Among 10 crystals that contain arsenic, we look for one whose volume per atom is 16.1 Å³, to within 0.4 Å³. Each candidate is calculated separately with PBEsol, using VASP. The table below lists the mean atomic mass of each candidate, which is already known.

\begin{tabular}{lrr}
\hline
candidate & structure & mean atomic mass (u) \\
\hline
Y3ZnTlAs2P2 & Cmm2 & 83.14 \\
BaHg2As2 & I4/mmm & 137.67 \\
Mg3SbAs & P2/c & 53.92 \\
Li9Sb2As & Immm & 31.74 \\
YAl2InAs4 & P4/mmm & 69.67 \\
MgZnSn2As4 & Ama2 & 78.35 \\
Al4Ga2As3N3 & P3m1 & 42.85 \\
MgCdAsCl & P-6m2 & 61.77 \\
GdAs & NiAs type & 116.09 \\
AlGa3As4N8 & P3m1 & 40.49 \\
\hline
\end{tabular}

The choice is guided by what earlier results show for crystals that contain arsenic. Within this group, a higher mean atomic mass mostly comes with a larger volume per atom.

The calculation for MgCdAsCl comes first and gives 25.0 Å³.

That lies above the target, so we look for a lower mean atomic mass. The choice is AlGa3As4N8, whose mean atomic mass is 40.49 u, and the result is 13.8 Å³.

From a linear estimate based on the last two runs, the target should lie at a mean atomic mass near 44.86 u. The closest candidate left is Al4Ga2As3N3, with 42.85 u. Its result is 16.2 Å³.

That matches the target of 16.1 Å³, so this is the crystal we wanted, and the search is complete after three runs.